Task: find which of 12 crystals of space group R-3m has a c-axis lattice thermal conductivity at 300 K of 4.31 W/(m K), within 0.50 W/(m K). The c-axis lattice thermal conductivity at 300 K is calculated for one candidate at a time with PBEsol in Quantum ESPRESSO. The following table gives the mean atomic mass of every candidate, known in advance.

```
candidate	mean atomic mass (u)
RbYS2	60
CuScO2	35
NaTlO2	65
NaScO2	25
CdGeN2	53
B4C3	11
KTlO2	69
LiAlO2	16
RbLaS2	72
KYO2	40
B6O	12
RbTlO2	80
```

Within crystals of space group R-3m, candidates with a higher mean atomic mass have mostly shown a lower c-axis lattice thermal conductivity at 300 K in earlier results, which directs the selection.

First, RbTlO2 is calculated. Its c-axis lattice thermal conductivity at 300 K is 2.91 W/(m K). Too low. A candidate with a lower mean atomic mass is next, RbLaS2 (72 u), which gives 1.89 W/(m K). Against the rule of thumb, RbLaS2 moved the result away from the target. Mean atomic mass alone does not decide, and the search goes on. Next, with a lower mean atomic mass: KTlO2 (69 u), giving 2.96 W/(m K). Since the value is too low, the next candidate is NaTlO2, whose mean atomic mass is lower (65 u). Result: 3.63 W/(m K). To raise the result, RbYS2 is tried, with a lower mean atomic mass of 60 u. It gives 3.03 W/(m K). RbYS2 runs against the heuristic: its result lies further from the target. Other factors than mean atomic mass matter, so the search continues. Since the value is too low, the next candidate is CdGeN2, whose mean atomic mass is lower (53 u). Result: 4.80 W/(m K). This is the crystal being looked for. The search ends after six runs.